### Looking among crystals that contain silver for one with a given mean nearest-neighbour distance

To find a crystal among 13 crystals that contain silver with a mean nearest-neighbour distance of 2.669 Å (within 0.030 Å), I calculated candidates one at a time using PET-OMAD-S in UPET 0.3.1.

The table lists the known mean atomic mass for each candidate.

```
candidate    structure  mean atomic mass (u)
Li2AgGe        Heusler                    49
In2Ag2Au          I4mm                   128
AlAg2             Cmcm                    81
Lu4Ag2AuPt        R-3m                   163
AlGaAg2Se4         I-4                    79
V2AgBiO7            C2                    48
AgPd2Bi        Heusler                   132
K2GaAgCl6        Fm-3m                    47
Cu2AgAu           P3m1                   108
Sc2TiAgN4        P-6m2                    38
InCu3Ag2Sn2         Pm                    95
Ag2PdSn           P3m1                   110
Ag2SiSe3        Cmc2_1                    80
```

Among crystals that contain silver, a higher mean atomic mass mostly goes with a larger mean nearest-neighbour distance, at least in earlier results. That is a useful guide here.

The first candidate is In2Ag2Au, and its mean nearest-neighbour distance comes out as 2.796 Å. Too high. Moving to a lower mean atomic mass, the next candidate is Ag2PdSn at 110 u, giving 2.758 Å. Based on a straight line through the previous two results, a mean atomic mass of about 68 u should do it. That makes AlGaAg2Se4 (79 u) the best choice left, and it gives 2.458 Å. A straight line through the last two results puts the target at a mean atomic mass of about 101 u. Of those left, InCu3Ag2Sn2 comes nearest (95 u), and it gives 2.641 Å. With that, the search is over, since this crystal meets the target within tolerance.